The target is a density of states near the Fermi level of 0.772 states/eV per atom for VMoN2 (P-6m2). A deviation of up to 0.020 states/eV per atom is acceptable. We change the thickness of a film with (11-20) faces and calculate with EV93 in VASP. Keep in mind how the structures were prepared. They were relaxed earlier with r2SCAN. Keep in mind that only a few settings are available. They are 4.2, 5.6, 7 and 8.4 Å.

First we try 8.4 Å. We obtain 0.460 states/eV per atom. A result that is too low at the outermost setting leaves only one direction open. The subsequent run therefore used 5.6 Å, for which the value was 0.719 states/eV per atom. The direction was correct, but the step was too small. So we try 4.2 Å. The result is 0.778 states/eV per atom. The result is close enough to the target of 0.772 states/eV per atom. We can stop the search now.